The aim is to determine the pressure at which the density of ZrNbRu2Si2 (Pm) reaches 8.42 g/cm³ to within 0.01 g/cm³. The question is addressed through calculations with PBEsol in VASP. Runs were possible at 0, 2, 4, 6 and 8 GPa only, and the discussion below is confined to these settings.

As a starting point, the calculation at 0 GPa gives 8.15 g/cm³.

At 4 GPa, the calculation gives 8.29 g/cm³. This setting was selected because the preceding value was too low and because pressure raises the density.

Drawing a straight line through the two most recent results, the target would be met at approximately 7.7 GPa. The calculation is therefore made at 8 GPa, the nearest available setting, and gives 8.42 g/cm³.

As this value is within the tolerance of the target, the search is concluded, having required three runs in total.